Choosing the pressure at which GaInTe2 (I4/mcm) attains a required mean nearest-neighbour distance

For GaInTe2 (I4/mcm), which pressure gives a mean nearest-neighbour distance of 2.847 Å, within 0.001 Å? We answer this with calculations in MACE, using MACE-MPA-0. A run may be requested at 0, 1, 2 and 4 GPa, but not at any other setting.

A first calculation at 0 GPa yields 2.874 Å. The current value is too high. It is known that pressure usually brings the atoms closer together, so the appropriate next step is 2 GPa, for which the value is 2.858 Å. The last two points, joined by a straight line, reach the target at about 3.4 GPa. The closest available setting, 4 GPa, gives 2.847 Å. This is within the tolerance of the target, and the search is complete.